Among 14 films with (11-20) faces that contain arsenic, a crystal with an ionisation energy of 5.00 eV, within 0.03 eV, is sought. Candidates are calculated one after another with LDA, using GPAW. All calculations used structures that had previously been relaxed with r2SCAN.

The table below lists the band gap of each candidate, as obtained in earlier calculations.

| candidate | crystal structure | film | band gap (eV) |
|---|---|---|---|
| AlGa2SbAs2(11-20) | P3m1 | 4.1 Å | 1.47 |
| Al3BiSbAs(11-20) | P3m1 | 4.3 Å | 1.56 |
| AlGa2Sb2As(11-20) | P3m1 | 4.2 Å | 1.32 |
| CuSiAsS(11-20) | R3m | 7.5 Å | 0.54 |
| AlGaSbAs(11-20) | R3m | 8.3 Å | 0.89 |
| Ga2BSbAs2(11-20) | P3m1 | 9.7 Å | 0.58 |
| MgBe2As2(11-20) | P-3m1 | 15.1 Å | 0.76 |
| GaAlAs2(11-20) | P3m1 | 16.0 Å | 1.11 |
| RbAsF6(11-20) | R-3 | 11.4 Å | 5.26 |
| SrAl2GaAs(11-20) | P3m1 | 4.2 Å | 0.67 |
| Ga3AlAs4(11-20) | P3m1 | 4.0 Å | 1.82 |
| SbAs(11-20) | R3m | 6.1 Å | 0.46 |
| Ga2AsN(11-20) | R3m | 5.4 Å | 0.31 |
| Ga2InSbAs2(11-20) | P3m1 | 4.3 Å | 1.33 |

Earlier results for films with (11-20) faces that contain arsenic show that those with a larger band gap mostly have a higher ionisation energy. This guides the choice of candidates.

1. The search starts with GaAlAs2(11-20), for which the calculation gives 5.19 eV.
2. The result lies above the target. Moving to a smaller band gap, the next candidate is MgBe2As2(11-20) (0.76 eV), which gives 4.76 eV.
3. The straight line defined by the two most recent results reaches the target at a band gap near 0.96 eV. Accordingly, AlGaSbAs(11-20) is calculated next, its band gap of 0.89 eV being the closest among those left. The result is 4.99 eV.

This lies within the tolerance, and the crystal is accordingly the one being looked for.